# Identifying a crystal of suitable volume per atom among crystals that contain zinc

To find a volume per atom of 25.53 Å³ within 0.50 Å³ among 9 crystals that contain zinc, the candidates are calculated one by one with LDA in GPAW 26.7.0. The candidates and their known mean atomic mass are listed in the table below.

```json
[
  {"candidate": "ZnCu2SiS4 (I-42m)", "mean atomic mass (u)": 44},
  {"candidate": "ZnGa2Se4 (I-4)", "mean atomic mass (u)": 74},
  {"candidate": "ZnFeO2 (P-6m2)", "mean atomic mass (u)": 38},
  {"candidate": "Zn4CdTe3Se2 (Cm)", "mean atomic mass (u)": 91},
  {"candidate": "Zn2BeS3 (P3m1)", "mean atomic mass (u)": 39},
  {"candidate": "Zn3BeSeS3 (P3m1)", "mean atomic mass (u)": 48},
  {"candidate": "Zn2CdTe3 (P3m1)", "mean atomic mass (u)": 104},
  {"candidate": "ZnHg2S3 (P3m1)", "mean atomic mass (u)": 94},
  {"candidate": "Ti4ZnSnN2 (P-6m2)", "mean atomic mass (u)": 50}
]
```

For crystals that contain zinc, earlier results indicate that the mean atomic mass and the volume per atom mostly rise together: a higher mean atomic mass tends to accompany a larger volume per atom. The choice of candidates follows this.

The calculation for Zn3BeSeS3, taken first, yields 18.02 Å³. The result lies below the target. The search therefore moves to Zn4CdTe3Se2, whose mean atomic mass is higher at 91 u, and obtains 25.63 Å³. This crystal matches the target 25.53 Å³, so the search stops here after two runs.